The search covers 12 crystals of space group R3m that contain arsenic. Goal: a maximum zone-centre phonon frequency without LO shift of 531.2 cm⁻¹, within 10.0 cm⁻¹. Each candidate is run separately with LDA in GPAW.

Already at hand is the mean atomic mass of every candidate:

```
candidate  mean atomic mass (u)
AlInAsP                    61.9
AlTlAsP                    84.3
AlBAs2                     46.9
GaInAs2                    83.6
Al2SbAs                    62.7
AlGaSbAs                   73.3
Cu2AsBr                    70.5
BeGeAs2                    57.9
AlInAs2                    72.9
GaTlAsP                    95.0
GaAlAs2                    61.6
GaBAsP                     46.6
```

In earlier results on crystals of space group R3m that contain arsenic, mean atomic masses and maximum zone-centre phonon frequencies without LO shift mostly move in opposite directions: a higher mean atomic mass, a lower maximum zone-centre phonon frequency without LO shift. That guides the choice.

AlTlAsP comes first, with a maximum zone-centre phonon frequency without LO shift of 379.2 cm⁻¹. The last result is below the target, so the search moves to a lower mean atomic mass. Cu2AsBr, with 70.5 u, gives 292.1 cm⁻¹. The rule of thumb fails for Cu2AsBr, whose result drifted from the target. More than mean atomic mass is at work. To bring the value up, the next candidate has a lower mean atomic mass: GaBAsP (46.6 u). It returns 723.7 cm⁻¹. The last two points suggest, on a straight line, a mean atomic mass of about 57.3 u. With 57.9 u, BeGeAs2 is the closest remaining choice, giving 537.4 cm⁻¹. The search ends here, after four runs. This crystal is the one sought.